# Tuning the mean nearest-neighbour distance of ZnTe (wurtzite) through the biaxial strain in the (0001) plane

At which biaxial strain in the (0001) plane does the mean nearest-neighbour distance of ZnTe (wurtzite) come to 2.6840 Å, within 0.0006 Å? Calculations with PBE in VASP answer this. The data set covers 0, +0.8, +1.6 and +2.4 % and no intermediate settings.

First, at 0 %: 2.6752 Å. The value so far is too low. Since stretching a crystal usually moves its atoms apart, the next run uses +0.8 %, which gives 2.6838 Å. That result is close enough to 2.6840 Å, and the search stops after two runs.